At what biaxial strain in the (001) plane does the maximum zone-centre phonon frequency without LO shift of MgZnO2 (P-4m2) reach 511.10 cm⁻¹, within 0.40 cm⁻¹? To be settled by PBE calculations in the unnamed code. Possible settings for the runs: -1.5, -0.75, 0, +0.75 and +1.5 % only.

First run at 0 %: 512.22 cm⁻¹. The value is too high, but a single run gives no direction. Tried −1.5 % next and got 524.45 cm⁻¹. Since the last step went away from the target, the next run is at +0.75 %, on the other side. It gives 511.26 cm⁻¹. This is close enough to 511.10 cm⁻¹, so the search ends here, after three runs.